Which share of Se replaced by S brings the ionisation energy of SiGeSn2Se8 (single layer) to its target value

At what share of Se replaced by S does the ionisation energy of SiGeSn2Se8 (single layer) come to 6.059 eV, within 0.030 eV? To answer this, we ran calculations with PBEsol+D3(BJ) in SIESTA 5.4.2 at a sequence of settings. Only the settings 0, 25, 50, 75 and 100 % were available for runs, and no values between them have been computed.

Our starting point was 50 %, where the calculation gave 5.956 eV. As the value fell short of the target and one point could not show the way, we added a run at 25 %, which returned 5.825 eV.

Following a straight line through the previous two results, we expected to meet the target at about 70 %. The closest available setting, 75 %, gave 6.072 eV. This lies within the tolerance, so the search ended here after three runs.